### SiC (P6_3mc): which biaxial strain in the (0001) plane gave the band gap we were after

The question was at which biaxial strain in the (0001) plane the band gap of SiC (P6_3mc) would reach 2.05 eV, within 0.01 eV, and we answered it with PBE calculations in VASP. Only the settings -3, -2, -1 and 0 % are admissible for the calculations.

We started at 0 % and got 2.22 eV. That first run, at the outermost setting, gave a value that was too high. Nothing lay past it, so we went the other way to −1 %, and the result was 2.15 eV. Going by a straight line through the two latest results, the target sat at roughly −2.4 %. The closest setting on offer was −2 %, which came out at 2.06 eV. This result was close enough to the target of 2.05 eV, and the search ended after three runs.